## Dependence of the mean nearest-neighbour distance of FeBr2 (single layer) on the biaxial strain in its plane and search for a target value

Calculations with PBEsol, performed in VASP, are used to find the biaxial strain in its plane that brings the mean nearest-neighbour distance of FeBr2 (single layer) to 2.579 Å within 0.001 Å. The settings accessible to the calculations are restricted to 0, +1, +2 and +3 %.

Starting at 0 %, the calculation yields 2.572 Å. The last value was found to be too low. This points to the side of +1 %, because stretching a crystal usually moves its atoms apart, and a value of 2.580 Å was obtained with that setting.

This result meets the target within the tolerance. The search was accordingly concluded, two runs having been made in all. Interpolating between the results, a value of exactly 2.579 Å corresponds to a setting of approximately +0.88 %.